The aim is to find, among 13 crystals that contain oxygen, a crystal whose band gap is 3.34 eV to within 0.20 eV. The band gap was computed with WC in GPAW 26.7.0, one candidate at a time. All structures were taken from an earlier relaxation with PBEsol. The following table gives the known mean atomic mass of each candidate.

| candidate | structure | mean atomic mass (u) |
|---|---|---|
| ScBO3 | R-3c | 20.8 |
| NaLaZr2O6 | Cm | 44.0 |
| BaSrHfSnO6 | P4/nmm | 61.8 |
| YAlO3 | R-3c | 32.8 |
| Ba2TaBiO6 | R-3 | 76.1 |
| Li4Ti2SiSnO10 | P-4m2 | 23.9 |
| CsRe2O6 | Fd-3m | 66.8 |
| Ba2HfPbO6 | P4/mmm | 75.6 |
| YAgSO | Pmm2 | 61.2 |
| MgNb2O6 | C2/m | 34.0 |
| ScAlO3 | I4/mcm | 24.0 |
| Ba2LaCu2BiO7 | Pmm2 | 66.3 |
| LaYAl2O6 | Imm2 | 37.8 |

Earlier results for crystals that contain oxygen show that those with a higher mean atomic mass mostly have a smaller band gap. We use this to guide the choice of candidates.

1. The first candidate is Ba2LaCu2BiO7, whose band gap comes out as 0.00 eV.
2. The value lies below the target. A crystal with a lower mean atomic mass is therefore next: ScAlO3, whose mean atomic mass is 24.0 u. It gives 2.72 eV.
3. Too low a value calls for a lower mean atomic mass. The next candidate is ScBO3, at 20.8 u, and it gives 4.23 eV.
4. The value lies above the target. A crystal with a higher mean atomic mass is therefore next: Li4Ti2SiSnO10, whose mean atomic mass is 23.9 u. It gives 3.26 eV.

This crystal satisfies the target of 3.34 eV, which ends the search.